We look for the biaxial strain in the (001) plane that brings the volume per atom of ScN (rock salt) to 10.789 Å³, to within 0.030 Å³, calculating with r2SCAN in GPAW. Calculations were possible only at -3.6, -2.4, -1.2 and 0 %.

Our first run is at 0 %, and it comes out at 11.379 Å³.
The value so far is too high. Since stretching a crystal usually gives it more volume, the next setting should lie on the side that corrects this, so we try -2.4 %, which gives 10.984 Å³.
A straight line through the last two runs reaches the target at about -3.6 %. The nearest available setting is -3.6 %, which gives 10.791 Å³.
That is close enough to the target of 10.789 Å³, and the search stops after three runs.